Which of 11 crystals that contain germanium had an effective electron mass of 0.51 mₑ, within 0.02 mₑ? To find out, we calculated the effective electron mass of one candidate at a time, using PBE in VASP 6.6.1. Earlier calculations had given us the band gap for each candidate. The table below lists them.

| candidate | structure | band gap (eV) |
|---|---|---|
| HfGe5N8 | I-4 | 1.247 |
| Si3GeSn2N8 | C2 | 1.687 |
| HfGeSn2O8 | Immm | 1.247 |
| SiGeSnO6 | P1 | 2.859 |
| BaSr2MgGe2O8 | P-3m1 | 3.701 |
| Hf4Si3GeO16 | P-43m | 4.587 |
| GeO2 | Cc | 3.334 |
| HfIn2GeO7 | Cm | 2.383 |
| ZnGa2Cd2GeO8 | Cm | 0.579 |
| GeS2O6 | P2_1/c | 3.000 |
| La3Ge2N3O4 | Immm | 0.302 |

Among crystals that contain germanium, a larger band gap had mostly gone together with a larger effective electron mass in earlier results. This pattern helped us decide which candidate to try.

The search started with La3Ge2N3O4. The calculation gave 0.27 mₑ. Since the value was too low, the next candidate needed a larger band gap. We took HfIn2GeO7 (2.383 eV), which gave 0.37 mₑ. This was too low, so next we chose a crystal with a larger band gap: GeO2, whose band gap is 3.334 eV. It gave 0.50 mₑ. This crystal met the target of 0.51 mₑ within the tolerance, so we stopped.